# Finding the share of Pt replaced by Pd at which SrPt2 (cubic Laves) reaches a given lattice parameter a

The target is a lattice parameter a of 7.786 Å for SrPt2 (cubic Laves), within 0.001 Å, and the setting to find is the share of Pt replaced by Pd. The runs used PBEsol in GPAW 26.7.0. The available settings for runs are 0, 25, 50, 75 and 100 %, and no others.

Run one, at 50 %: 7.774 Å. The value lies below the target. To learn which way to go, a second run was made at 25 %, giving 7.769 Å.

The last step went the wrong way, so the next run is at 100 %, on the other side. It gives 7.786 Å. This lies within the tolerance of the target, which ends the search.